**BaTiB2O6 (R-3): search over strain along [0001] under uniaxial stress for a target minimum direct gap**

I am searching for the strain along [0001] under uniaxial stress that brings the minimum direct gap of BaTiB2O6 (R-3) to 4.979 eV, within 0.005 eV. Each run is a GLLB-SC calculation in GPAW. The crystal structures had been relaxed with PBEsol before these calculations. The settings open to me are 0, +1, +2 and +3 %, and nothing else.

Run 1 at 0 %: 4.874 eV. My starting point was already at the end of the range, and the result there was too low. That leaves only one direction to go, so the next run was +1 %, which gave 4.908 eV. A straight line through the last two runs reaches the target at about +3.1 %. The nearest setting available is +3 %, which gives 4.982 eV. This is within tolerance, so the search ends after three runs.